In this exercise, we search 11 crystals of space group R-3m that contain carbon for one with a density of 4.7 g/cm³, to within 0.3 g/cm³. Each candidate is calculated separately with PBEsol in the unnamed code. For every candidate, the mean atomic mass is known in advance. Here are the values:

| candidate | mean atomic mass (u) |
|---|---|
| Hf4VC5 | 82.50 |
| Ta4VC5 | 83.48 |
| TaAlC2 | 57.99 |
| Hf4C3O | 95.75 |
| Zr3Al4C6 | 34.90 |
| Hf4WC5 | 95.79 |
| ZrNbC2 | 52.04 |
| Ti3C2 | 33.52 |
| ZrTaC2 | 74.05 |
| ZrVC2 | 41.55 |
| Hf2GaC | 109.68 |

Earlier results tell us something useful here: among crystals of space group R-3m that contain carbon, the density is mostly higher when the mean atomic mass is higher. The choice of candidates follows this trend.

For ZrVC2, our first candidate, the calculation gives 6.5 g/cm³. Too high. Next is Ti3C2, whose mean atomic mass is lower, at 33.52 u. Its result is 4.7 g/cm³. We are within the tolerance now, so the search stops here with this crystal after two runs.